# Matching a chosen mean nearest-neighbour distance within crystals of space group Pmmm

Which of these 9 crystals of space group Pmmm comes to a mean nearest-neighbour distance of 2.0388 Å within 0.0300 Å? Candidates are taken one at a time, with MACE-MPA-0 calculations in MACE. For guidance, the known mean atomic mass of each candidate:

| candidate | mean atomic mass (u) |
|---|---|
| Ni2CuIr | 93.29 |
| Fe3Ni5PdPt3 | 96.06 |
| CuPd2Sn | 98.77 |
| Ga2Ni3Ag3 | 79.89 |
| ScCrB4 | 23.37 |
| SrHfRuPbO6 | 67.04 |
| ZrHfGeSnO8 | 49.09 |
| ScVGa2 | 58.84 |
| Ta2SiGe | 115.65 |

Earlier results for crystals of space group Pmmm show that those with a higher mean atomic mass mostly have a larger mean nearest-neighbour distance, which guides the choice here.

First up is SrHfRuPbO6, which gives 2.1894 Å. That is too high, so a crystal with a lower mean atomic mass is next: ScVGa2, whose mean atomic mass is 58.84 u. It gives 2.7152 Å. The result for ScVGa2 moved away from the target, against the rule of thumb, so mean atomic mass is not all that counts. The search goes on. As the result is above the target, the next candidate should have a lower mean atomic mass. ScCrB4, at 23.37 u, comes out at 1.9347 Å. The value falls short, so we pick ZrHfGeSnO8, with a higher mean atomic mass of 49.09 u. Result: 2.0283 Å. This crystal is the one sought, and the search ends.